## Which strain along [010] under uniaxial stress gives Ta2NbVO8 (Imm2) the wanted volume per atom

The question here is which strain along [010] under uniaxial stress brings the volume per atom of Ta2NbVO8 (Imm2) to 11.389 Å³, within 0.020 Å³. I ran PBEsol in the unnamed code to find it. The available runs cover -3, -1.5, 0, +1.5 and +3 % and nothing in between.

At 0 % the result is 11.302 Å³.

At this point the value was too low, and it is known that stretching a crystal usually gives it more volume. Following that, I tried +1.5 %, which gave 11.389 Å³.

That is within the tolerance, so I ended the search here after two runs.